Calculations with PBE, carried out in VASP, are used to find the biaxial strain in the (0001) plane at which Ce2ZrO6 (P-3m1) has a maximum zone-centre phonon frequency without LO shift of 542.0 cm⁻¹, to within 0.3 cm⁻¹. At settings other than -0.8, 0, +0.8 and +1.6 %, no runs could be done.

The calculation at 0 % serves as a starting point and gives 541.4 cm⁻¹. As the value is too low and its dependence on the setting is not yet known, a second calculation is performed at +1.6 %. It yields 553.3 cm⁻¹.

The target falls between the values obtained at 0 % and at +1.6 %. At +0.8 %, an intermediate setting, the result is 543.0 cm⁻¹. The settings 0 % and +0.8 % are adjacent, and the target of 542.0 cm⁻¹ lies between their results, but neither result falls within the tolerance. The closer of the two is 0 %, with 541.4 cm⁻¹. Linear interpolation between them reaches the target at about +0.30 %.

All runs of this section are collected in the following table in chronological order.

```
strain (%)	max. phonon at Γ, no LO shift (cm⁻¹)
0	541.4
1.6	553.3
0.8	543.0
```